Crystals that contain hafnium: locating a target bulk modulus

Among 12 crystals that contain hafnium, the one sought has a bulk modulus of 162.0 GPa, allowing 5.0 GPa. Its bulk modulus is obtained candidate by candidate with PET-MAD-S 1.6 in UPET 0.3.1.

The table lists the formation energy for each candidate, known from earlier calculations.

| candidate | formation energy (eV/atom) |
|---|---|
| Hf2SiGe3N8 (Pm) | -0.78 |
| Hf2Nb2C3N (R3m) | -1.11 |
| Hf2AlCu (Heusler) | -0.19 |
| ZrHfTi6N8 (P2/m) | -1.95 |
| HfSn5C6 (P31m) | 0.55 |
| ZrHfNb2N4 (Pmm2) | -1.66 |
| Zr5HfN8 (R-3m) | -1.87 |
| HfPtSi (half-Heusler) | -1.09 |
| Hf3TaSiGe (Aem2) | -0.68 |
| HfMo5N6 (P-6m2) | -0.54 |
| ZrHf2TiCu4Si8 (I4mm) | -0.48 |
| Hf3Rh3SiGe2 (P-6) | -0.99 |

In earlier results for crystals that contain hafnium, crystals whose formation energy is higher mostly had a lower bulk modulus. The search follows this rule within the family. HfSn5C6 comes first. Its bulk modulus is 136.1 GPa. Since the result falls short of the target, ZrHf2TiCu4Si8 follows, its formation energy being lower at -0.48 eV/atom. The result is 127.8 GPa. The rule of thumb fails for ZrHf2TiCu4Si8, whose result moved away from the target. The search continues with this in mind, as formation energy is not all that matters. With the result too low, Hf3Rh3SiGe2 is chosen for its lower formation energy of -0.99 eV/atom. It returns 159.8 GPa. This is the crystal the search was looking for, found after three runs.